This part of the data set looks for a crystal among 12 crystals of the WC type whose Debye temperature is 617.17 K, to within 10.00 K. Candidates are calculated one after the other with PBEsol in VASP. The following table lists the candidates together with their volume per atom, which earlier calculations had already provided.

| candidate | volume per atom (Å³) |
|---|---|
| TaN | 10.653 |
| ZrS | 17.296 |
| CoRh | 12.274 |
| ZrTe | 23.331 |
| TiS | 14.318 |
| FeCo | 9.818 |
| AuPt | 15.986 |
| MoN | 9.915 |
| AlNi | 12.186 |
| LiIr | 13.143 |
| WSi | 14.685 |
| CuIr | 13.047 |

In earlier results for crystals of the WC type, a lower Debye temperature mostly appears together with a larger volume per atom, and the search used this relation to decide which candidates to calculate.

1. A first calculation, for WSi, returns 424.86 K.
2. That result is too low, so the next candidate is a crystal with a smaller volume per atom: MoN, whose volume per atom is 9.915 Å³. It gives 695.24 K.
3. The last two results, joined by a straight line, point to a volume per atom of about 11.292 Å³. Since TaN comes nearest among those left, with 10.653 Å³, it is calculated next and gives 614.28 K.

This crystal is the one that was looked for, and the search stopped here.